r2SCAN calculations in VASP are used to find the biaxial strain in the (100) plane at which the strain normal to the plane of ZnCd2Se2S (Cm) equals -1.13 % to within 0.20 %. Runs are available at -2, -1, +1 and +2 % and at no other settings.

The first run, at -2 %, gives 2.31 %.

The value obtained so far is too high. Since a crystal that is stretched in a plane usually gets thinner across it, the next run uses +1 %, which gives -1.16 %. That is within the tolerance, and the search stops here, after two runs in total.